Using mBJ in VASP 6.6.1, we search for the pressure that gives BAsO4 (I-4) a minimum direct gap of 7.13 eV, within 0.01 eV. The geometries were not relaxed in this step, but earlier with PBEsol. Calculations were possible only at 0, 2.5, 5 and 10 GPa.

Our first run is at 0 GPa, and it comes out at 7.16 eV. With the first run at an extreme setting and its value too high, every remaining setting lies on one side of it. Of these, we take 5 GPa next, and it gives 7.10 eV. The straight line through the last two points meets the target at roughly 2.5 GPa. At 2.5 GPa, the closest available setting, the result is 7.13 eV. That is close enough to the target of 7.13 eV, and the search stops after three runs.